Selecting among crystals that contain iron by net spin moment per atom

This part of the data set looks for a crystal among 8 crystals that contain iron whose net spin moment per atom is 1.441 μB, to within 0.050 μB. Candidates are calculated one after the other with LDA in PySCF. The geometries come from an earlier relaxation with r2SCAN and were kept as they were for the present calculations.

Earlier calculations supply the density of states near the Fermi level of the candidates, and the table below gathers these values.

| candidate | DOS within 0.2 eV of the Fermi level (states/eV per atom) |
|---|---|
| Fe2CoGe (F-43m) | 0.6 |
| Fe2CoSn (F-43m) | 0.8 |
| Sr2ZrFeO6 (Fm-3m) | 0.4 |
| Fe2CoSi (F-43m) | 0.5 |
| Sr2FeSnO6 (Fm-3m) | 0.2 |
| Fe2CoPb (F-43m) | 0.9 |
| GaFe2Co (F-43m) | 0.9 |
| Sr2HfFeO6 (Fm-3m) | 0.4 |

The choice of candidates followed a trend seen in earlier results for crystals that contain iron, where a higher density of states near the Fermi level mostly comes with a larger net spin moment per atom. The search starts with Sr2ZrFeO6, whose net spin moment per atom comes out at 0.200 μB. Since the value lies below the target, the search moves to a higher density of states near the Fermi level and takes Fe2CoPb (0.9 states/eV per atom), which yields 1.571 μB. Being above the target, this calls for a lower density of states near the Fermi level. The next candidate is therefore Fe2CoSn, whose density of states near the Fermi level of 0.8 states/eV per atom leads to 1.462 μB. That result matches the target of 1.441 μB, so this crystal is the one that was sought.